At which biaxial strain in the (10-10) plane does the minimum direct gap of CaPtB2O6 (R-3) come to 2.920 eV, within 0.005 eV? I answered this with SCAN calculations in VASP. Runs can be done at 0, +0.5, +1 and +1.5 % and at no other setting.

The search began at +0.5 %, with a result of 2.983 eV.
The result lies above the target, but one run says nothing about the direction, so I added a run at +1.5 %. That gave 2.922 eV.
Since this lies within the tolerance, no further runs were needed. The search took two runs in total.